Screening of films with (110) faces for a target ionisation energy

The task is to identify which of 10 films with (110) faces has an ionisation energy of 5.1 eV within 0.1 eV. Candidates are calculated one after another with HSE06, using VASP 6.6.1. The geometries were not relaxed in these calculations but had been optimized earlier with PBEsol. Earlier calculations provide the band gap of every candidate, as summarised in the table below.

| candidate | crystal structure | film | band gap (eV) |
|---|---|---|---|
| InAs(110) | zinc blende | 6.5 Å | 0.97 |
| TiSnS4(110) | – | 8 Å, S at the surface | 1.40 |
| TiO2(110) | C2/m | 10.7 Å | 4.34 |
| Na2Mg2SbAs(110) | Pmma | 9.0 Å | 1.53 |
| KF(110) | – | 11 Å, K at the surface | 6.22 |
| BP(110) | zinc blende | 16.0 Å | 1.16 |
| B7As5N2(110) | – | 12 Å, N at the surface | 0.59 |
| AlAs(110) | – | 8 Å, As at the surface | 1.81 |
| TiSiO4(110) | Imm2 | 9.7 Å | 1.98 |
| SrZnTe2(110) | – | 9 Å, Zn at the surface | 0.75 |

Among films with (110) faces, earlier results indicate that the ionisation energy is mostly higher where the band gap is larger. This trend was used in selecting candidates.

The search is started with AlAs(110), which gives 5.9 eV.

This result is too high, so a crystal with a smaller band gap is taken next: B7As5N2(110), with a band gap of 0.59 eV. It gives 5.1 eV.

This crystal is thus the one sought, and no further candidates were calculated. In total, two runs were made.